The band gap of BN (P6_3/mmc) as a function of biaxial strain in the (0001) plane

The question taken up next concerns BN (P6_3/mmc): which biaxial strain in the (0001) plane gives it a band gap of 6.139 eV, to within 0.030 eV? It is settled by calculations with GLLB-SC in GPAW. Before these calculations, all structures were relaxed with rev-vdW-DF2. Calculations are available at -1.5, 0, +1.5 and +3 % and at no other settings.

The search opens with a run at 0 %, which gives 6.357 eV. Because one result cannot indicate the direction, and this one lies above the target, a second point at +1.5 % is calculated. It comes out at 6.216 eV.

A linear estimate from the last two results puts the target near +2.3 %. The closest setting that can be used is +3 %, where the result is 6.070 eV. The neighbouring settings +1.5 % and +3 % bracket the target of 6.139 eV, yet neither result lies within the tolerance. The closer of the two is +3 %, with 6.070 eV. A straight line between the two results reaches the target at about +2.3 %.